Using PBEsol in Quantum ESPRESSO, we calculate the electron affinity of 15 films with (110) faces one at a time until we find one at 2.671 eV, within 0.100 eV. Earlier calculations already give the band gap for every candidate. These values are collected here.

```
candidate      crystal structure                     film  band gap (eV)
Ga5B2N7(110)                   –   11 Å, B at the surface           1.31
GaP(110)                       –    8 Å, P at the surface           1.12
CsBrF(110)                I4/mmm                    9.1 Å           2.63
RbBr(110)              rock salt                   14.5 Å           3.78
BN(110)              zinc blende                   12.7 Å           2.43
MgS(110)               rock salt                   11.0 Å           1.76
CsRbNiF6(110)              F-43m                    6.1 Å           1.84
Sc3Ga2N5(110)             I4/mmm                    6.6 Å           0.84
MgSiN2(110)                I-42d                    9.8 Å           2.64
VGaS4(110)                  Cmcm                   16.9 Å           0.61
Rb2ICl(110)               P4/mmm                   14.6 Å           3.50
Si3SeO5(110)                   –  11 Å, Se at the surface           2.51
Mg3Te2S(110)                   –   12 Å, S at the surface           0.59
SiC(110)             zinc blende          7.7 Å, H-capped           1.94
Ga2InN3(110)              Cmc2_1                    9.9 Å           1.07
```

For films with (110) faces, previous results suggest that the band gap and the electron affinity tend to move in opposite directions: a larger band gap mostly means a smaller electron affinity. The search makes use of this. For the first candidate, CsRbNiF6(110), the result is 5.592 eV. Too high. We therefore moved to a larger band gap and took RbBr(110), with 3.78 eV. It yields 1.713 eV. From a linear estimate through the last two points, the target corresponds to a band gap near 3.30 eV. The closest candidate left is Rb2ICl(110), at 3.50 eV, which yields 1.615 eV. For Rb2ICl(110) the value went the wrong way, which shows that the band gap alone does not decide the outcome. Since the value is too low, we picked Si3SeO5(110), which has a smaller band gap of 2.51 eV. The result is 3.975 eV. That is too high, so the next candidate should have a larger band gap. We chose MgSiN2(110), whose band gap is 2.64 eV, and it gives 2.741 eV. That matches the target of 2.671 eV within the tolerance, and the search ends after five runs.